The transverse speed of sound of Na6CdCl8 (Fm-3m) as a function of share of Na replaced by Li

The question for Na6CdCl8 (Fm-3m) is which share of Na replaced by Li puts its transverse speed of sound at 2.21 km/s, allowing 0.01 km/s either way. We find out with PBE calculations in GPAW. Only the settings 0, 66.7, 83.3 and 100 % were available for the calculations.

The search begins at 100 %, with a result of 2.49 km/s. With the first run at an extreme setting and its value too high, every remaining setting lies on one side of it. Of these, we take 83.3 % next, and it gives 2.37 km/s.

From the last two runs, a linear estimate gives about 61 %. We take the nearest available setting, 66.7 %, and obtain 2.23 km/s. That moved in the right direction, though not far enough. The next run is further on, at 0 %, with 2.21 km/s. Since the result now agrees with the target within the tolerance, no further runs are needed.